**Strain along [0001] under uniaxial stress needed for the target transverse strain of NiBi (NiAs type)**

This report tracks a search for the strain along [0001] under uniaxial stress that brings the transverse strain of NiBi (NiAs type) to -0.410 % within 0.070 %, using r2SCAN in the unnamed code. At present, runs can be done only at -2, -1, +1 and +2 %.

At +2 %, the first run gives -0.739 %. The value so far is too low. Since a crystal that is stretched in one direction usually shrinks across it, the next run used -1 %, which gave 0.375 %. A straight line through the last two results meets the target at about +1.1 %, so we run at the nearest available setting, +1 %, and get -0.370 %. This is close enough to the target, and the search ends after three runs.